Search among crystals of space group C222 for a wanted formation energy

We searched 15 crystals of space group C222 for one with a formation energy of -2.5659 eV/atom, within 0.1000 eV/atom, calculating the formation energy of each candidate in turn with LDA in VASP 6.6.1. The table below gives the mean nearest-neighbour distance for each candidate, taken from calculations made earlier.

```
candidate,mean nearest-neighbour distance (Å)
Si2SnO6,1.6444
TiGe2O6,1.7359
AuPdSn8,2.7732
NiAuSn8,2.6896
AgAuSn8,2.8402
Mg3Cu3Ag2,2.6540
Mg3CuAg4,2.7102
Nb3VO8,1.9489
TiMo2Si6,2.5019
SrLa3Si8,2.5805
NbW3O8,1.9690
Ge2SnO6,1.7466
HfSi2O6,1.6477
Nb8C3N3,2.1418
Ta2NbAl6,2.6876
```

We used a trend seen in earlier results for crystals of space group C222: a larger mean nearest-neighbour distance mostly went with a higher formation energy.

First, NiAuSn8 was calculated, giving a formation energy of -0.1406 eV/atom.

The result was above the target, and we moved to a smaller mean nearest-neighbour distance with Ge2SnO6 (1.7466 Å), which gave -1.7291 eV/atom.

With the result too high, we chose Si2SnO6, whose mean nearest-neighbour distance of 1.6444 Å was smaller. Its calculation gave -2.5832 eV/atom.

This was the crystal in question, found after three runs.